**A search over the biaxial strain in the (001) plane for a chosen volume per atom of Ta2NbMoC4 (Cm)**

For Ta2NbMoC4 (Cm), the goal is a volume per atom of 11.16 Å³ within 0.02 Å³, and PBE calculations in GPAW 26.7.0 are used to find the biaxial strain in the (001) plane that achieves it. Only the settings 0, +0.8, +1.6 and +2.4 % were available for the calculations, and any answer must be drawn from them.

At 0 %, the initial run gives 11.04 Å³. The value so far was too low. Because stretching a crystal usually gives it more volume, the next run used +1.6 %, which gave 11.29 Å³.

The straight line through the two latest points crosses the target at about +0.77 %, and the nearest available setting, +0.8 %, yields 11.16 Å³. The result falls within the tolerance, which ends the search after three runs.